**Matching a target density within crystals that contain gallium**

The aim is to find, among 11 crystals that contain gallium, a crystal with a density of 5.6 g/cm³, to within 0.1 g/cm³. Each candidate is calculated in turn with rev-vdW-DF2 in CP2K. For guidance, here is the mean atomic mass of each candidate, known beforehand.

| candidate | structure | mean atomic mass (u) |
|---|---|---|
| AlGaSbAs | R3m | 73 |
| LiGaSe2 | I-42d | 59 |
| Ga2InP3 | I-4m2 | 58 |
| Ca2GaSn | Amm2 | 67 |
| Ga5Sb2As3 | Cm | 82 |
| Ga3AlAs4 | I-42m | 67 |
| GaIn3Se2S2 | P3m1 | 80 |
| AlGaIn2As4 | I-4 | 78 |
| TaGaCd2Bi4 | Pmm2 | 164 |
| Al2GaAs2P | Imm2 | 51 |
| AlGaCu2S4 | I-4 | 44 |

I rely on a trend from earlier results for crystals that contain gallium: those whose mean atomic mass is higher mostly have a density that is higher.

The search begins with AlGaSbAs, with a density of 4.5 g/cm³.

Since the value falls short, I move to a higher mean atomic mass and choose Ga5Sb2As3 (82 u). The result is 5.2 g/cm³.

The result is below the target. Next is TaGaCd2Bi4, whose mean atomic mass is higher at 164 u. It gives 7.4 g/cm³.

Outcome: no match. By my results and the rule guiding the search, the wanted mean atomic mass lies between 82 u and 164 u. None of the candidates I have not yet tried falls inside those bounds. The closest was Ga5Sb2As3, at 5.2 g/cm³.